## Search over shear strain between [001] and [010] for a chosen mean nearest-neighbour distance of Hf4Ti2C3N3 (Pm)

The target is a mean nearest-neighbour distance of 2.1881 Å for Hf4Ti2C3N3 (Pm), with a tolerance of 0.0020 Å. The setting varied is the shear strain between [001] and [010]. Each run uses PET-OMAD-S in UPET. Calculations are available only at 0, +2.25, +4.5 and +6.75 %.

Run 1 is at 0 % and gives 2.1951 Å.

The first run used an extreme setting. Its value was too high. Only settings on one side remain. The next run uses +2.25 %. It gives 2.1837 Å. Between 0 % and +2.25 % there is no further setting. Their results enclose the target of 2.1881 Å. Neither lies within the tolerance. +2.25 % is closest, with 2.1837 Å. The target would be reached at about +1.4 % on a straight line.